Identification of a crystal with a target maximum zone-centre phonon frequency without LO shift among crystals that contain cadmium

Which of 10 crystals that contain cadmium has a maximum zone-centre phonon frequency without LO shift of 359 cm⁻¹, within 20 cm⁻¹, was determined by calculating the maximum zone-centre phonon frequency without LO shift of the candidates one by one with PET-OMAD-S in UPET.

Values of the mean atomic mass, available for all candidates beforehand, are collected below.

| candidate | structure | mean atomic mass (u) |
|---|---|---|
| CdCO3 | R-3c | 34.5 |
| Cd3Pd3Bi2 | Pm | 134.3 |
| Ga2CdTe4 | I-4 | 108.9 |
| CdSnTeSe | P3m1 | 109.4 |
| MgCdGe2O6 | Pmn2_1 | 37.8 |
| Zn3CdS4 | Cm | 54.6 |
| HgCdSe2 | R3m | 117.7 |
| Al2CdSe4 | spinel | 68.9 |
| Mg2Cd2SeS3 | Cmmm | 56.1 |
| CdTe | rock salt | 120.0 |

The choice of the next candidate was based on earlier results for crystals that contain cadmium, according to which a higher mean atomic mass is mostly accompanied by a lower maximum zone-centre phonon frequency without LO shift. A value of 216 cm⁻¹ was obtained for the first candidate, Ga2CdTe4. Since the value fell short of the target, Al2CdSe4, with a lower mean atomic mass of 68.9 u, was calculated next, yielding 368 cm⁻¹. This crystal matches the target of 359 cm⁻¹ within the tolerance and was accordingly taken as the result of the search.